Goal: find among 12 films with (110) faces a crystal whose ionisation energy is 6.791 eV, within 0.100 eV. Each candidate was calculated separately with PBE in CP2K. Earlier calculations had given the mean nearest-neighbour distance for every candidate, as shown in the following table.

```
candidate	crystal structure	film	mean nearest-neighbour distance (Å)
SiO2(110)	rutile	15.0 Å	1.75
AlN(110)	–	11 Å, Al at the surface	1.86
TiO2(110)	P4_2/mnm	6.5 Å	1.86
HfO2(110)	P4_2/mnm	6.9 Å	1.98
BN(110)	zinc blende	9.0 Å	1.53
Cs2PtI2Br4(110)	–	8 Å, I at the surface	2.85
ZnO(110)	zinc blende	4.9 Å	1.92
YScInN3(110)	I4mm	7.1 Å	2.26
AlIn2N3(110)	–	11 Å, Al at the surface	2.02
AlAs(110)	zinc blende	12.2 Å	2.47
In2AsP(110)	–	9 Å, P at the surface	2.59
BP(110)	zinc blende	19.2 Å	1.95
```

We used a trend from earlier results for films with (110) faces: those with a larger mean nearest-neighbour distance mostly have a lower ionisation energy. The first candidate was AlN(110), and its ionisation energy came out as 5.642 eV. This was too low, so a crystal with a smaller mean nearest-neighbour distance came next: BN(110), whose mean nearest-neighbour distance is 1.53 Å. It gave 6.738 eV. This crystal met 6.791 eV, which ended the search after two runs.